### Finding the pressure that gives TaVN2 (P-6m2) the wanted lattice parameter c

The target was a lattice parameter c of 5.507 Å for TaVN2 (P-6m2), with a tolerance of 0.002 Å, and the setting to find was the pressure. All runs used r2SCAN in GPAW 26.7.0. Runs were possible at 0, 3, 6 and 12 GPa and at no other settings.

The starting point was 0 GPa, and the run there gave 5.522 Å. With the result too high, I used the fact that pressure usually shortens the lattice parameters to pick the side of the next step. 3 GPa gave 5.508 Å. That matched the target of 5.507 Å within the tolerance, so I stopped.